# Determination of the strain along [0001] under uniaxial stress that yields a prescribed volume per atom in Rb4Au7Sn2 (R-3m)

For Rb4Au7Sn2 (R-3m), the strain along [0001] under uniaxial stress giving a volume per atom of 29.84 Å³ within 0.01 Å³ is searched for, using PBEsol as implemented in VASP 6.6.1. The settings considered here are restricted to -0.75, 0, +0.75 and +1.5 %.

A first calculation at 0 % gives 29.75 Å³. It is known that stretching a crystal usually gives it more volume. With the current value too low, the calculation was therefore repeated at +1.5 %, which yielded 29.83 Å³. The result is therefore sufficiently close to the target of 29.84 Å³, and no further runs were needed.